From a set of 10 crystals that contain gallium, a crystal with a band gap of 1.3 eV, within 0.1 eV, is to be found. For this, r2SCAN calculations in VASP are carried out on one candidate after another. The geometries were not optimized with the present method. They had been relaxed with PBEsol in advance.

For all candidates, the mean atomic mass is available beforehand, as listed below.

| candidate | structure | mean atomic mass (u) |
|---|---|---|
| GaIn2P3 | P3m1 | 65.38 |
| La2ScGaO6 | P4/mmm | 48.85 |
| Ga3SbAs2 | C222_1 | 80.13 |
| AlGa2InAs2P2 | Pm | 61.63 |
| Ga4Te | P-42_1c | 81.30 |
| GaInP2 | Pmmn | 61.62 |
| AgGaS2 | I-42d | 60.43 |
| YGaRu3Bi | P-6m2 | 111.80 |
| Al2Ga2Se3S3 | Cm | 52.65 |
| Al2GaN3 | Pm | 27.62 |

Earlier results show a trend for crystals that contain gallium: those with a higher mean atomic mass mostly have a smaller band gap. Candidates are chosen with this in mind. For Ga3SbAs2, the first candidate, the result is 0.6 eV. Because the result lies below the target, the choice falls on a crystal with a lower mean atomic mass, namely AlGa2InAs2P2 (61.63 u). The calculated value is 1.3 eV. This satisfies the tolerance, so the crystal is the one sought. The search required two runs in total.